The task is to find, among 15 crystals that contain carbon, a crystal whose formation energy lies within 0.050 eV/atom of 0.293 eV/atom. Candidates are calculated one after the other with r2SCAN in the unnamed code. The following table lists the volume per atom of each candidate, taken from earlier calculations.

| candidate | volume per atom (Å³) |
|---|---|
| VWC (I-4m2) | 11.8 |
| SnAs2H5CI3 (Amm2) | 28.0 |
| Nb2MoCN2 (P-6m2) | 10.8 |
| Ti3WC4 (I4/mmm) | 10.1 |
| VMoC2 (R3m) | 12.0 |
| GeSiC2 (P3m1) | 11.1 |
| MoGeC2 (P3m1) | 12.4 |
| Hf2NbCN2 (P3m1) | 11.6 |
| Si9GeC4 (Cm) | 14.2 |
| TaV3C4 (Pm-3m) | 9.6 |
| TaGeC2 (R3m) | 13.2 |
| Ta4VC5 (R-3m) | 10.7 |
| GeC (P6_3mc) | 11.9 |
| Nb2GaC (R3m) | 14.4 |
| YNiBC (P4/nmm) | 12.0 |

In earlier results for crystals that contain carbon, a higher formation energy is mostly found together with a larger volume per atom. This helps in picking the next candidate.

Starting with VMoC2, the calculation gives 0.158 eV/atom. The result lies below the target. The next candidate therefore has a larger volume per atom: TaGeC2, at 13.2 Å³, which gives 0.263 eV/atom. The crystal therefore meets the condition, and no further candidates need to be checked.